Using VASP at the LAK level, we looked for a crystal among 11 crystals that contain tantalum whose density of states near the Fermi level is 0.371 states/eV per atom, within 0.030 states/eV per atom, one calculation at a time. Before the calculations, the structures were relaxed using PBEsol. Each candidate's mean atomic mass, already known, is given below.

| candidate | structure | mean atomic mass (u) |
|---|---|---|
| Zr2TaNbSi4 | Pmmm | 71 |
| TaAs | wurtzite | 128 |
| TaN | rock salt | 97 |
| TiTaW2 | Pmmm | 149 |
| TaCo6W | P4/mmm | 90 |
| TaGeSnC | P3m1 | 96 |
| Ta2Nb2WSi5 | R-3m | 87 |
| TiTaO4 | Cmmm | 49 |
| HfTa3 | Cmmm | 180 |
| TaNb3N4 | P-6m2 | 64 |
| TaW2N3 | Amm2 | 98 |

Going by earlier results for crystals that contain tantalum, candidates with a higher mean atomic mass should mostly have a higher density of states near the Fermi level, so the choice is made on that basis.

The search starts with TaNb3N4, giving 0.043 states/eV per atom. Since the value falls short, we chose TaN, with a higher mean atomic mass of 97 u, and obtained 0.388 states/eV per atom. This is the crystal sought, so the search ends here.